## How the biaxial strain in the (110) plane controls the mean nearest-neighbour distance of GaN (rock salt)

The question here is at which biaxial strain in the (110) plane the mean nearest-neighbour distance of GaN (rock salt) reaches 2.0804 Å, within 0.0020 Å, and we answer it with PBEsol calculations in ABINIT. We're limited here, because the only settings available for a run are -1.5, -0.75, 0, +0.75 and +1.5 %.

Our opening run at 0 % yields 2.1111 Å. What we have so far is too high. Physics helps here: stretching a crystal usually moves its atoms apart. Following that, the next setting is -1.5 %, and it gives 2.0794 Å. That meets the target. At -1.5 % we have 2.0794 Å, and it took two runs to get there. Between the runs, an interpolation puts the exact value of 2.0804 Å at about -1.453 %.